**Finding the biaxial strain in the (001) plane that gives TaNbO5 (P2_1/m) the wanted minimum direct gap**

This search looks for the biaxial strain in the (001) plane at which the minimum direct gap of TaNbO5 (P2_1/m) hits 4.934 eV to within 0.010 eV, using HSE06@PBE as implemented in GPAW 26.7.0. Before these calculations, all structures had been relaxed with PBE. Calculations can be done at -0.8, 0, +0.8 and +1.6 %, and at no other setting.

At 0 % the result is 4.780 eV. Too low, but one point says nothing about the direction. A second run at +0.8 % gives 4.856 eV. From the last two runs, a straight line predicts the target at roughly +1.62 %. The nearest setting on offer is +1.6 %. It yields 4.929 eV. This is close enough to the target of 4.934 eV, and the search stops after three runs.

The table below collects every run mentioned so far, kept in the order it was carried out.

```
strain (%)  minimum direct gap (eV)
0                             4.780
0.8                           4.856
1.6                           4.929
```